Choice of share of Te replaced by Se to reach a specified bulk modulus for SnTe (rock salt)

This section determines, by PBE calculations in the unnamed code, the share of Te replaced by Se that brings the bulk modulus of SnTe (rock salt) to 41.0 GPa with a tolerance of 0.5 GPa. It should be borne in mind that the workflow permits runs at 0, 25, 50, 75 and 100 % alone.

At 75 %, the starting point, the result is 47.6 GPa. This is above the target, and a single run does not show which way to move, so a second run is made at 50 %. It gives 45.0 GPa. The last two points, joined by a straight line, meet the target at around 12 %. Taking the nearest available setting, 0 %, the result is 40.8 GPa. The target is reached to within tolerance, and the search ends.

The table below gives each of the runs described above, in the order in which they were completed.

| share replaced (%) | bulk modulus (GPa) |
|---|---|
| 75 | 47.6 |
| 50 | 45.0 |
| 0 | 40.8 |